For LiZnP (half-Heusler), the question is which thickness of a film with (110) faces gives an ionisation energy of 4.149 eV within 0.008 eV. Each run is a PBE+D3(BJ) calculation in GPAW. Structures used here come from an earlier relaxation with PBE. Calculations are available only at 6.1, 10.2, 14.2 and 18.3 Å.

The first run, at 14.2 Å, gives 4.122 eV. This is too low, and one run does not show which way to go, so a second run is made at 6.1 Å. It gives 4.283 eV.

Between 6.1 Å and 14.2 Å lies the target. At 10.2 Å, the result is 4.146 eV. This satisfies the tolerance. No more settings are tried.